**Searching over the pressure for a wanted mean nearest-neighbour distance of Ta (bcc)**

At which pressure does the mean nearest-neighbour distance of Ta (bcc) reach 2.77 Å? We allow a tolerance of 0.01 Å and find the answer with AM05 calculations in VASP. Only the following settings are open to us for calculations: 0, 5, 10 and 20 GPa. Any answer must come from one of these.

Our first calculation is at 0 GPa, and the result is 2.84 Å. The value so far is too high. We know that pressure usually brings the atoms closer together, so the next setting should lie on the side this points to. We try 5 GPa, which gives 2.82 Å. The last two runs define a straight line, and that line reaches the target near 17.5 GPa. The closest setting on offer is 20 GPa. It gives 2.76 Å. This is close enough to the target of 2.77 Å, so the search ends after three runs.